Target effective electron mass within a group of crystals of three elements

Search over 10 crystals of three elements for an effective electron mass of 0.535 mₑ, within 0.030 mₑ. Method: revPBE. Program: GPAW. One candidate per run. Before these calculations, all structures had been relaxed with r2SCAN.

The table below gives the minimum direct gap of every candidate. These values come from earlier calculations.

| candidate | minimum direct gap (eV) |
|---|---|
| CdPbSe2 (P-4m2) | 1.245 |
| SnSiO4 (Fmmm) | 2.403 |
| Hf3TiO8 (P-4m2) | 2.394 |
| Lu3AsSe3 (R3m) | 1.024 |
| CdZnS2 (P3m1) | 1.346 |
| Tl3AsSe3 (R3m) | 0.795 |
| SiGeO4 (Fmmm) | 4.249 |
| Ti3GeO8 (Pmmm) | 1.465 |
| ZrHf3O8 (P-4m2) | 4.447 |
| Si3SnO8 (Fmm2) | 3.673 |

In earlier data on crystals of three elements, candidates whose minimum direct gap is larger mostly also have an effective electron mass that is larger. The next pick relies on this.

The search starts with SiGeO4. The result is 0.569 mₑ. Too high, so the search moves to a smaller minimum direct gap. Si3SnO8 has 3.673 eV and gives 0.878 mₑ. For Si3SnO8, the value moved the wrong way. The minimum direct gap is not the only factor. The search goes on. Since the value is too high, the next choice is Hf3TiO8, with a smaller minimum direct gap of 2.394 eV. Its result is 1.352 mₑ. The result for Hf3TiO8 moved away from the target, against the rule of thumb. So the minimum direct gap is not all that counts. The search goes on. Since that is too high, we pick Tl3AsSe3, whose minimum direct gap is smaller at 0.795 eV. Its result is 0.338 mₑ. Linear estimate: a minimum direct gap of about 1.106 eV. Nearest remaining candidate: Lu3AsSe3, with 1.024 eV. Result: 0.542 mₑ. Lu3AsSe3 meets the target with 0.542 mₑ. The search took five runs.